The question is which of 8 films that contain bromine has an electron affinity of 4.0 eV, within 0.2 eV. The electron affinity is calculated with r2SCAN in GPAW 26.7.0, one candidate at a time.

Here is the mean nearest-neighbour distance for each candidate, taken from earlier calculations:

<table>
<tr><th>candidate</th><th>crystal structure</th><th>film</th><th>mean nearest-neighbour distance (Å)</th></tr>
<tr><td>LiBr(001)</td><td>rock salt</td><td>16.5 Å</td><td>2.6919</td></tr>
<tr><td>RbBr(110)</td><td>rock salt</td><td>12.4 Å</td><td>3.3987</td></tr>
<tr><td>NaBr(110)</td><td>rock salt</td><td>10.5 Å</td><td>2.9083</td></tr>
<tr><td>Ca3Br2F4(111)</td><td>–</td><td>9 Å, Br at the surface</td><td>2.4646</td></tr>
<tr><td>Si2Ge2Br(0001)</td><td>–</td><td>13 Å, H-capped, Br at the surface</td><td>2.3527</td></tr>
<tr><td>Cs2IBr(110)</td><td>P4/mmm</td><td>15.5 Å</td><td>3.7769</td></tr>
<tr><td>CsGeBr2Cl(010)</td><td>Cm</td><td>8.0 Å</td><td>2.6706</td></tr>
<tr><td>Ge4Br(0001)</td><td>–</td><td>13 Å, H-capped, Br at the surface</td><td>2.4072</td></tr>
</table>

Going by earlier results for films that contain bromine, those with a larger mean nearest-neighbour distance mostly have a smaller electron affinity. This guides which one to try. The first candidate is CsGeBr2Cl(010), and its electron affinity comes out as 2.7 eV. With the last result too low, Ge4Br(0001) follows (mean nearest-neighbour distance 2.4072 Å, which is smaller), and it gives 5.6 eV. From a linear estimate, the target should be near a mean nearest-neighbour distance of 2.5525 Å. Among the remaining crystals, Ca3Br2F4(111) (2.4646 Å) is closest and gives 3.1 eV. After three runs, I have to report no hit. The guiding rule, together with what the runs gave, puts the mean nearest-neighbour distance of the wanted crystal between 2.4072 Å and 2.4646 Å, with 4.0 eV as the aim. No candidate left untried falls there. Nearest was Ca3Br2F4(111), with 3.1 eV.